Which of 8 crystals of space group I4_1md has an elastic constant C33 of 190.64 GPa, within 6.00 GPa? We answer this one candidate at a time. Each calculation uses PBEsol in VASP. From earlier calculations we have the following mean nearest-neighbour distances.

```
candidate  mean nearest-neighbour distance (Å)
TaAs                                    2.5967
Ga2TeS2                                 2.3438
CaPdTe                                  2.7956
LaAlGe                                  2.7254
IrSnO4                                  1.9979
SrPdTe                                  2.8729
MoAs                                    2.5367
BaPdTe                                  2.9439
```

For crystals of space group I4_1md, mean nearest-neighbour distances and elastic constants C33 mostly move in opposite directions in earlier results. So a larger mean nearest-neighbour distance points to a lower elastic constant C33. The choice follows this rule.

First candidate: TaAs, with an elastic constant C33 of 253.92 GPa. The value is too high. We choose SrPdTe, whose mean nearest-neighbour distance is larger, at 2.8729 Å. It returns 129.15 GPa. A linear estimate asks for a mean nearest-neighbour distance of about 2.7368 Å. Of the remaining crystals, LaAlGe is nearest, with 2.7254 Å. This gives 170.93 GPa. Final step: no candidate qualifies. The results so far call for a mean nearest-neighbour distance between 2.5967 Å and 2.7254 Å. The search rule points to the same range. None of the candidates not yet tried lies there. Of all three runs, the closest result was 170.93 GPa, for LaAlGe.